We are looking for a crystal with a band gap of 3.7 eV, within 0.2 eV, among 13 crystals of space group F-43m that contain oxygen. The band gap of each candidate is calculated with G0W0@PBE in VASP, one by one. These calculations start from structures that had already been relaxed with another method, PBEsol.

Each candidate's mean atomic mass is known in advance, as the table shows:

| candidate | mean atomic mass (u) |
|---|---|
| Li5BiO | 37.1 |
| TiCO4 | 20.6 |
| ZrSiO4 | 30.6 |
| BaSrHfSnO6 | 61.8 |
| BaNaSrClO6 | 37.9 |
| CsCaHfNbO6 | 54.0 |
| BaSrHfTiO6 | 54.7 |
| SnSiO4 | 35.1 |
| TiSnO4 | 38.4 |
| ZrTiO4 | 33.8 |
| KNaTaNbO6 | 43.2 |
| BaSrZnWO6 | 57.0 |
| TiGeO4 | 30.7 |

Among crystals of space group F-43m that contain oxygen, a higher mean atomic mass has mostly gone together with a smaller band gap in earlier results. That helps decide which candidate to try.

Our first calculation, for SnSiO4, gives 6.1 eV.

That is too high, so the next pick has a higher mean atomic mass: CsCaHfNbO6, at 54.0 u. It gives 3.8 eV.

So this is the crystal we set out to find, and it took two runs to get there.